The question is which of 17 crystals of two elements has a maximum zone-centre phonon frequency without LO shift of 1982.96 cm⁻¹, to within 30.00 cm⁻¹. We answer it with PW91 calculations in GPAW 26.7.0, one candidate at a time. Earlier calculations provide the mean nearest-neighbour distance for every candidate, as the following table shows.

| candidate | mean nearest-neighbour distance (Å) |
|---|---|
| CaF2 (fluorite) | 2.38 |
| CeTe (rock salt) | 3.18 |
| InC (P6_3/mmc) | 2.23 |
| LaTe (rock salt) | 3.24 |
| ZnS (wurtzite) | 2.35 |
| ZnO (zinc blende) | 1.99 |
| BP (wurtzite) | 1.96 |
| ZrC (rock salt) | 2.35 |
| K3Ba (Fm-3m) | 4.51 |
| BaF2 (fluorite) | 2.71 |
| LaZn (CsCl type) | 3.25 |
| YZn (CsCl type) | 3.09 |
| GaAs (wurtzite) | 2.49 |
| RuSi (CsCl type) | 2.55 |
| PbS (rock salt) | 3.00 |
| GaSb (wurtzite) | 2.68 |
| AlH3 (R-3c) | 1.72 |

The choice follows a trend from earlier results for crystals of two elements: those with a larger mean nearest-neighbour distance mostly show a lower maximum zone-centre phonon frequency without LO shift.

Starting with ZrC, we find a maximum zone-centre phonon frequency without LO shift of 413.80 cm⁻¹. Since the result is too low, the next candidate has a smaller mean nearest-neighbour distance. For AlH3 (1.72 Å), we obtain 2000.12 cm⁻¹. The result identifies this crystal as the one sought.